Which of these 9 crystals that contain lead has a transverse speed of sound of 1.9 km/s, within 0.1 km/s? I answered this with PET-MAD-S 1.6 calculations in UPET, one candidate after another. For reference, here is the mean nearest-neighbour distance of every candidate from earlier calculations.

```
candidate	mean nearest-neighbour distance (Å)
RbPbI3 (cubic perovskite)	3.4232
Cs2SrPbF6 (Fm-3m)	2.5839
CsPbI3 (Cmcm)	3.3699
SiPbC2 (I-42d)	2.0000
HgPbSe2 (P4/mmm)	2.9889
Cs2Pb2I3Br3 (Pmc2_1)	3.2254
MoPbO3 (cubic perovskite)	2.1596
MgPb3Se4 (R-3m)	2.9750
CaAl4PbS8 (P422)	2.3749
```

For crystals that contain lead, earlier results suggest that the transverse speed of sound is mostly lower when the mean nearest-neighbour distance is larger. I pick the next candidate with this in mind.

Starting with CaAl4PbS8, I obtain a transverse speed of sound of 2.8 km/s. The result is too high. Next is MgPb3Se4, whose mean nearest-neighbour distance is larger at 2.9750 Å, and it gives 1.8 km/s. I stopped here, since this crystal fits the target of 1.9 km/s.